## Computational screening of crystals with the Heusler structure by maximum zone-centre phonon frequency without LO shift

Among 12 crystals with the Heusler structure, we search for one with a maximum zone-centre phonon frequency without LO shift of 226.8 cm⁻¹ within 6.0 cm⁻¹. Candidates are computed one by one using PET-OMat-S in UPET.

Each candidate's mean atomic mass, available beforehand, is tabulated below.

| candidate | mean atomic mass (u) |
|---|---|
| MnRh2Ge | 83.35 |
| FeCo2Si | 50.45 |
| Al2NiCu | 44.05 |
| Sc2ZnIr | 86.88 |
| LaInCu2 | 95.21 |
| TiCo2Mo | 65.42 |
| NbWMo2 | 117.16 |
| LiAgPd2 | 81.91 |
| NbRuMo2 | 96.47 |
| Cd2AgRh | 108.90 |
| Li2CdPd | 58.18 |
| VNi2Sb | 72.52 |

The choice of candidates relies on a trend from earlier results for crystals with the Heusler structure: a higher mean atomic mass mostly goes with a lower maximum zone-centre phonon frequency without LO shift.

The first candidate, Al2NiCu, gives a maximum zone-centre phonon frequency without LO shift of 302.6 cm⁻¹. Since the value is too high, TiCo2Mo is tried next, having a higher mean atomic mass of 65.42 u. It yields 232.2 cm⁻¹. The result matches the target of 226.8 cm⁻¹, so this crystal is the one sought.